### Finding the share of Ag replaced by Cu that gives Ag (hcp) a set mean nearest-neighbour distance

The task: find the share of Ag replaced by Cu that gives Ag (hcp) a mean nearest-neighbour distance of 2.682 Å, within 0.020 Å. We calculate with SevenNet-0 in SevenNet. We restrict the search to the settings we can compute, which are 0, 25, 50, 87.5 and 100 %.

Run one uses 100 % and yields 2.554 Å. With the first run placed at the extreme end of the range and its result too low, the search could only move in one direction. 87.5 % was therefore tried next, giving 2.570 Å. The last step goes the right way but not far enough. We move on to 50 %. It gives 2.696 Å. This is close enough. We end the search here.